**Setting the mean nearest-neighbour distance of C (single layer) through the strain along the line at right angles to a shortest lattice vector under uniaxial stress**

The strain along the line at right angles to a shortest lattice vector under uniaxial stress is sought at which the mean nearest-neighbour distance of C (single layer) reaches 1.4021 Å, within 0.0010 Å. This is answered by calculations with PET-MAD-S 1.6 in UPET 0.3.1. No settings other than -2, -1, 0, +1 and +2 % can be used for the runs.

First, 0 % is tried. It gives 1.4147 Å. The present value is too high. The side to search is set by a known relation: stretching a crystal usually moves its atoms apart. Accordingly −2 % is used. It yields 1.3915 Å. By a linear estimate, about −1.1 % is needed. This is rounded to −1 %. There, 1.4028 Å is obtained. The target of 1.4021 Å is therefore reached within the tolerance. The search stops here.